Goal: find the biaxial strain in the (110) plane at which SiGe2 (I-4m2) has a density of 4.39 g/cm³, give or take 0.01 g/cm³. Method: LDA in VASP. Calculations were possible at -2, -1, 0, +1 and +2 %, and at no other settings.

Run 1 at 0 % comes out at 4.45 g/cm³. Stretching a crystal usually lowers its density. Given that the value is too high, +2 % is the sensible next setting, and it gives 4.34 g/cm³. The last two runs, joined by a straight line, hit the target at roughly +1.1 %. +1 % is the nearest setting I can use, and it gives 4.39 g/cm³. That is within the tolerance, so the search stops here.